This search goes through 12 bromine-doped crystals to find one with a maximum gap near the Fermi level of 3.73 eV, within 0.10 eV. The maximum gap near the Fermi level is calculated for one candidate at a time, using HSE06 in the unnamed plane-wave code. The table below lists the change in volume per atom for each candidate, as found in earlier calculations.

| candidate | crystal structure | defect | change in volume (%) |
|---|---|---|---|
| ZnCd5Se2S4 | Cm | Br-doped, cell of 24 atoms | 3.66 |
| CdSe | rock salt | Br-doped, cell of 32 atoms | 0.99 |
| HfO2 | P2_1/c | Br-doped, cell of 24 atoms | 4.71 |
| CdGeP2 | I-42d | Br-doped, cell of 32 atoms | 2.32 |
| AlCdBiTe | R3m | Br-doped, cell of 28 atoms | 1.54 |
| InCuTe2 | I-42d | Br-doped, cell of 32 atoms | 1.21 |
| Ag3AsS4 | Pmn2_1 | Br-doped, cell of 32 atoms | 1.91 |
| Ag2HgSiSe2S2 | C2 | Br-doped, cell of 32 atoms | 3.51 |
| GeS2 | I-42d | Br-doped, cell of 48 atoms | 2.29 |
| BaTiO3 | R3m | Br-doped, cell of 35 atoms | 5.76 |
| HfNb3O6 | R-3 | Br-doped, cell of 40 atoms | 2.16 |
| CuInS2 | P-4m2 | Br-doped, cell of 32 atoms | 2.99 |

For bromine-doped crystals, earlier results suggest that the change in volume per atom and the maximum gap near the Fermi level tend to rise together: a larger change in volume per atom mostly means a larger maximum gap near the Fermi level. That guides which candidate to try.

1. First up is Br-doped InCuTe2, with a maximum gap near the Fermi level of 0.79 eV.
2. Since that falls short, we go for a larger change in volume per atom. Br-doped HfO2, with a change in volume per atom of 4.71 %, gives 3.71 eV.

The result falls inside the tolerance, so this crystal is the one we were after.